# Crystals that contain carbon with a target density: a computational search

Among 13 crystals that contain carbon, we seek one with a density of 13.6 g/cm³ within 0.4 g/cm³. The density is calculated for one candidate at a time with r2SCAN in VASP. The following table gives the known mean atomic mass for all candidates.

```
candidate          mean atomic mass (u)
Si11C5 (Pm)                       23.06
Na2CO3 (P6_3/mcm)                 17.66
Si5C3 (P3m1)                      22.06
GeSn4C3 (Amm2)                    72.94
CaMnC2O6 (R-3)                    21.50
Si2GeC (I-42d)                    35.20
Ta6AlSiC4 (P-6m2)                 99.07
Zr2Mo2C3N (R-3m)                  53.05
B2TeC (I-42d)                     40.31
HfTa6NbC4 (Cm)                   117.09
Li6SeC (P-6m2)                    16.58
Hf6CN3 (Pm)                      112.50
Si9C (R3m)                        26.48
```

As earlier results for crystals that contain carbon show, candidates whose mean atomic mass is higher usually have a density that is higher as well. The search is steered by this trend.

Calculation of the density of Li6SeC, the first candidate, gives 2.1 g/cm³. The value lies below the target. The next candidate, Hf6CN3, has a higher mean atomic mass of 112.50 u and gives 13.4 g/cm³. This identifies the crystal sought, and no further candidates need to be examined.